We search 13 crystals of space group P4/mmm for a longitudinal speed of sound of 5.2 km/s, within 0.1 km/s. The calculations use r2SCAN in the unnamed plane-wave code. One candidate is done at a time. From earlier calculations, the volume per atom is known for every candidate. It is listed below.

| candidate | volume per atom (Å³) |
|---|---|
| VAg3 | 16.77 |
| W2SiC | 13.02 |
| Al3Ag | 16.25 |
| Ta2CuW | 15.93 |
| Mg2ZnCdO4 | 10.63 |
| Mn4Co3Ni | 11.71 |
| RhRu | 13.60 |
| Ta2IrW | 16.46 |
| Al2NiRu | 12.58 |
| Mg2AsH | 16.10 |
| GeSnPb2Se4 | 27.37 |
| ThSc | 28.54 |
| Al4Ni3Ru | 12.15 |

For crystals of space group P4/mmm, a larger volume per atom mostly goes with a lower longitudinal speed of sound. We use this to pick the next candidate.

The search begins with Mg2ZnCdO4, whose longitudinal speed of sound is 7.0 km/s.

The result is above the target. So the next pick is VAg3, with a larger volume per atom of 16.77 Å³. It gives 4.1 km/s.

By a linear estimate the target lies at a volume per atom near 14.44 Å³. Among those left, RhRu is closest (13.60 Å³). Its result: 6.8 km/s.

The last two results define a straight line. It meets the target near a volume per atom of 15.48 Å³. Closest left: Ta2CuW, at 15.93 Å³, giving 4.4 km/s.

The search ends without a match. The results so far and the search rule place the wanted volume per atom between 13.60 Å³ and 15.93 Å³. No untried candidate has a volume per atom in that range. The closest result was that of Ta2CuW, at 4.4 km/s.